## Determination of the strain along [010] under uniaxial stress yielding a specified maximum zone-centre phonon frequency without LO shift for AlGa2N3 (Imm2)

A maximum zone-centre phonon frequency without LO shift of 681 cm⁻¹, within 1 cm⁻¹, was sought for AlGa2N3 (Imm2) by varying the strain along [010] under uniaxial stress. All runs were performed with PBEsol in the unnamed plane-wave code. Calculations can be performed only at the following settings: -1, 0, +1 and +2 %.

The calculation at −1 %, the first of the series, gave 706 cm⁻¹. With the first run placed at the end of the range and its value found to be too high, the settings on one side were excluded. The calculation at +1 % followed and gave 690 cm⁻¹. A linear estimate from the last two runs places the target near +2.1 %. The run was made at +2 %, the closest setting available, and gave 681 cm⁻¹. With this, the target was reached to within the tolerance after three runs in total.